**Tuning the band gap of Al2InN3 (P-3m1) through the biaxial strain in the (0001) plane**

We vary the biaxial strain in the (0001) plane for Al2InN3 (P-3m1). The goal is a band gap of 2.9 eV, within 0.1 eV. The calculations use mBJ in VASP. The atomic positions and cells had already been relaxed with PBE. The calculations can be done only at -2, -1, 0, +1 and +2 %.

We start at -1 %. The result is 3.4 eV. Too high so far. A single run cannot show the direction. We therefore try +1 %, which gives 3.2 eV. The last change helped, but not enough. We go on to +2 %, which gives 3.0 eV. The value lies within the tolerance. We stop after three runs.